The aim is to find, among 11 crystals of three elements, a crystal whose formation energy is -2.04 eV/atom within 0.09 eV/atom. Each candidate is calculated in turn with PBE+U in VASP. The mean atomic mass of each candidate is already known:

| candidate | structure | mean atomic mass (u) |
|---|---|---|
| EuGa4Co | Cmcm | 82 |
| Gd5Zn4Ir2 | Pbam | 130 |
| Eu2Zn5In | Cmcm | 93 |
| CsMnO2 | Cmce | 55 |
| CdNi2O4 | I4_1/amd | 42 |
| GdReB4 | Pbam | 64 |
| V2WO8 | Cm | 38 |
| Mn2Sn2O7 | Fd-3m | 42 |
| Sm2Mn2O7 | Fd-3m | 48 |
| Li6MnO5 | I4mm | 15 |
| Cs3Co2F7 | Fmmm | 54 |

For crystals of three elements, earlier results show that the formation energy is mostly higher when the mean atomic mass is higher, so the next candidate is chosen with that in mind.

The first calculation, for CdNi2O4, gives -1.10 eV/atom. That lies above the target. Choosing a lower mean atomic mass leads to Li6MnO5, at 15 u, which gives -2.08 eV/atom. Its result matches the target of -2.04 eV/atom within the tolerance, and the search stops after two runs.